### Finding the biaxial strain in the (100) plane that gives Mg3AsP (Cmme) a chosen band gap

The question: at which biaxial strain in the (100) plane does the band gap of Mg3AsP (Cmme) reach 0.681 eV, within 0.009 eV? Calculations with PBE in VASP answer it. Runs are available only at -3, -2, -1 and 0 %.

We begin at 0 %. The result is 0.525 eV. The search starts at the edge of the range of settings. That first value is already too low. So every remaining candidate lies on one side. Next comes -2 %. The result is 0.681 eV. That result is close enough to the target of 0.681 eV. The search stops here.